## Screening crystals of space group P-42m by density

We look for a crystal among 12 crystals of space group P-42m with a density of 4.7 g/cm³, to within 0.1 g/cm³. Each candidate is calculated separately, using LDA in VASP 6.6.1.

Each candidate's mean atomic mass is known in advance. The values are:

| candidate | mean atomic mass (u) |
|---|---|
| ZnCdHg2Te4 | 136.17 |
| Zn2GeSe2S2 | 60.78 |
| Mg2ZnAs2P4 | 43.08 |
| MgCd5As4 | 88.60 |
| MgZn2As2P4 | 47.65 |
| Al2GaInN4 | 36.82 |
| SiGeSn2Te8 | 113.24 |
| Si14GePb | 42.06 |
| GeSnC6 | 32.93 |
| ZrHf2TiSe8 | 93.99 |
| Si6GeSn | 44.98 |
| Si14GeSn | 36.53 |

Earlier results for crystals of space group P-42m show that those with a higher mean atomic mass mostly have a higher density. This guides which candidate to try next.

1. First up is Si6GeSn, with a result of 3.4 g/cm³.
2. Too low, so we choose a higher mean atomic mass. The next candidate is Zn2GeSe2S2 (60.78 u), which gives 4.7 g/cm³.

Since this matches 4.7 g/cm³ within the tolerance, the search ends with this crystal.